# Which thickness of a film with (11-20) faces gives BP (wurtzite) the wanted ionisation energy

At which thickness of a film with (11-20) faces does the ionisation energy of BP (wurtzite) reach 6.044 eV, within 0.020 eV? We answer this with LAK calculations in VASP. Before these calculations, all structures had been relaxed with PBE. Only the settings 4.8, 8, 11.2 and 14.4 Å are available for runs.

Starting at 14.4 Å, the result is 5.491 eV.
11.2 Å is tried next and gives 5.701 eV. It was the only direction left, because the first run used an extreme setting and its value was too low.
Not far enough yet. Going further, to 8 Å, gives 5.994 eV.
The change was in the right direction but too small. A run at 4.8 Å yields 6.056 eV.
The result lies within the tolerance, and the search ends after four runs.